### The biaxial strain in the (010) plane at which GeSn3O4 (P2_1) attains a given minimum direct gap

For GeSn3O4 (P2_1), the aim is a minimum direct gap of 1.68 eV, within 0.01 eV, by adjusting the biaxial strain in the (010) plane. Each run is calculated with r2SCAN in VASP 6.6.1. All structures used here had previously been relaxed with rev-vdW-DF2. Runs could be performed at -3, -2, -1 and 0 % and at no other settings.

The initial run at 0 % yields 1.72 eV.

The first run, at the extreme end of the available settings, gives a value above the target, so only the settings on one side remain. The next is -1 %, which gives 1.68 eV.

With this value inside the tolerance, no further runs are needed.